**Screening crystals that contain yttrium by density**

I look among 12 crystals that contain yttrium for one with a density of 6.239 g/cm³ within 0.050 g/cm³, calculating each candidate in turn with PET-OMat-S in UPET. The table gives the known mean atomic mass of each candidate.

| candidate | structure | mean atomic mass (u) |
|---|---|---|
| Y3InN4 | I4/mmm | 55 |
| Y2TiMnO6 | P2_1/m | 38 |
| Y2Sc4GaN7 | R3m | 38 |
| Y2CoAgBi2 | R3m | 127 |
| YTe | rock salt | 108 |
| YNi | CsCl type | 74 |
| YZr2Al3Ni3 | Cm | 59 |
| YScAlInN4 | Pmm2 | 41 |
| LaYGe4 | P6/mmm | 86 |
| Y2GeO5 | C2/c | 41 |
| YO | rock salt | 52 |
| YScN2 | Cm | 40 |

Among crystals that contain yttrium, those with a higher mean atomic mass have mostly shown a higher density in earlier results. I relied on this when selecting candidates.

Y3InN4 comes first, and its density is 6.300 g/cm³.

Too high, so next comes YO with a lower mean atomic mass of 52 u, giving 6.252 g/cm³.

This is the crystal I was looking for.